For CsLuS2 (R-3m), the aim is a volume per atom of 28.286 Å³, within 0.200 Å³. The share of Lu replaced by La is varied, and each setting is calculated with PBEsol in the unnamed plane-wave code. No settings other than 0, 33.3, 66.7 and 100 % can be run.

The initial run is made at 66.7 % and gives 29.894 Å³. Since the value is too high and one run gives no trend, a further run follows at 0 %. It gives 26.721 Å³. A straight line through the last two runs reaches the target at about 33 %. The nearest available setting is 33.3 %, which gives 28.302 Å³. At 33.3 %, the value of 28.302 Å³ lies close enough to 28.286 Å³. The search is complete after three runs.